**Searching among crystals of space group R-3m that contain sulfur for a given density**

In this exercise, the density of 14 crystals of space group R-3m that contain sulfur is calculated candidate by candidate with r2SCAN+rVV10 in VASP 6.6.1, until one is found at 6.5 g/cm³ within 0.2 g/cm³.

Each candidate's mean atomic mass is known already, and the table below lists it.

| candidate | mean atomic mass (u) |
|---|---|
| Sb2S3 | 67.9 |
| KLuS2 | 69.5 |
| S | 32.1 |
| TaS2 | 81.7 |
| Y2Te2S | 93.0 |
| Mo2PS2 | 57.4 |
| CuS2 | 42.6 |
| Bi2Te2S | 141.0 |
| Pb4Bi2Te2S5 | 127.9 |
| Pb4Sb2Te2S5 | 114.4 |
| NaInS2 | 50.5 |
| Pb4P2Te2S5 | 100.5 |
| Bi2S3 | 102.8 |
| AlSiS | 29.0 |

For crystals of space group R-3m that contain sulfur, earlier results indicate that the density is mostly higher where the mean atomic mass is higher. The choice of candidate is guided accordingly.

1. The search starts at S, whose calculated density is 3.2 g/cm³.
2. Too low a value calls for a higher mean atomic mass. The next candidate is Bi2S3, at 102.8 u, and it yields 6.5 g/cm³.

The result matches the target of 6.5 g/cm³ within the tolerance, so this is the crystal we were looking for.